### Matching a target volume per atom among crystals of space group Cmmm that contain sulfur

The task is to find, among 12 crystals of space group Cmmm that contain sulfur, one with a volume per atom of 24.915 Å³ ± 0.400 Å³. Candidates are calculated one by one with SevenNet-0 in SevenNet 0.13.0.

Known beforehand is the mean atomic mass of every candidate:

| candidate | mean atomic mass (u) |
|---|---|
| ZnPt3S6 | 84.3 |
| ZrHfS4 | 66.3 |
| ZrHfS2O2 | 61.0 |
| Ta2S5 | 74.6 |
| W2SO9 | 45.3 |
| NbSO | 47.0 |
| VSnS4 | 49.6 |
| Mg3ZnS4 | 33.3 |
| Te2SO9 | 35.9 |
| Bi4TeSO4 | 106.0 |
| Sb4TeSO4 | 71.1 |
| VAlS4 | 34.4 |

Among crystals of space group Cmmm that contain sulfur, those with a higher mean atomic mass mostly have a larger volume per atom. Earlier results show this. The search uses it. The search starts with VSnS4. The result is 21.125 Å³. The value is too low. So the next pick is Ta2S5, whose mean atomic mass is higher, at 74.6 u. It gives 24.910 Å³. This crystal matches the target. The search ends after two runs.